Here the question is which of 16 crystals that contain bismuth reaches a minimum direct gap of 1.44 eV, give or take 0.08 eV. The minimum direct gap is computed for one candidate at a time, with MS2 in GPAW 26.7.0. The crystal structures used here had been relaxed beforehand with PBEsol. The table gives the known mean atomic mass of every candidate.

```
candidate,mean atomic mass (u)
ScNiBi (half-Heusler),104.2
AlBiO3 (P4mm),56.8
TlBiTe2 (R-3m),167.1
NaBiTeSe (P3m1),109.6
K2BiSbS4 (C2/m),67.1
AlBiO3 (cubic perovskite),56.8
Cs3Bi (Fm-3m),151.9
Li3Bi (Fm-3m),57.4
Rb3Bi (Fm-3m),116.3
K3Bi (Fm-3m),81.6
KTi2BiO6 (P4/mmm),44.0
Al4BiSbP2 (Pmm2),62.6
ScBiO3 (P3m1),60.4
YNiBi (half-Heusler),118.9
AlBBiAs (R3m),80.4
SrBi2O6 (P-31m),66.8
```

Among crystals that contain bismuth, a higher mean atomic mass has mostly gone with a smaller minimum direct gap in earlier results. This guides which candidate to try next.

Starting with K3Bi, we obtain 0.54 eV.

The value is too low. KTi2BiO6, whose mean atomic mass is lower at 44.0 u, comes next and gives 2.48 eV.

From a straight line through the two most recent results, the target corresponds to a mean atomic mass of about 64.2 u. The closest remaining crystal is Al4BiSbP2 (62.6 u), with a result of 0.61 eV.

The result is too low. Going to a lower mean atomic mass leads us to AlBiO3 (P4mm) (mean atomic mass 56.8 u), with a result of 2.46 eV.

Since the result is above the target, the next candidate should have a higher mean atomic mass. We choose ScBiO3 (60.4 u), which gives 1.41 eV.

This meets the target: ScBiO3 has 1.41 eV, found in five runs.